The aim was to find the biaxial strain in the (001) plane at which the mean nearest-neighbour distance of TaNbO5 (P2_1/m) reached 1.9072 Å, within 0.0020 Å. Each run was a PET-OMAD-S calculation in UPET. The settings open to the runs were limited to -1.5, 0, +1.5 and +3 %.

The first calculation was done at 0 % and gave 1.9188 Å.

The value so far was too high. Since stretching a crystal usually moves its atoms apart, the next run used -1.5 %, which gave 1.9062 Å. Since this lay within the tolerance, the search was complete.